# Biaxial strain in the plane normal to [111] required for a given energy above the undeformed crystal of PbSe (rock salt)

For PbSe (rock salt), the biaxial strain in the plane normal to [111] is varied until the energy above the undeformed crystal equals 0.7 meV/atom within 0.3 meV/atom. Each run uses r2SCAN in the unnamed plane-wave code. The settings at which a run can be performed are -2.5, -2.08, -1.67, -1.25, -0.83 and -0.42 %, and no intermediate values are available.

Starting point: -1.25 %, with a result of 2.2 meV/atom. The current value is too high. Since the energy rises as the crystal is deformed further, the next run moves to -0.83 %, which gives 0.9 meV/atom. This meets the target of 0.7 meV/atom within the tolerance, and the search is complete after two runs.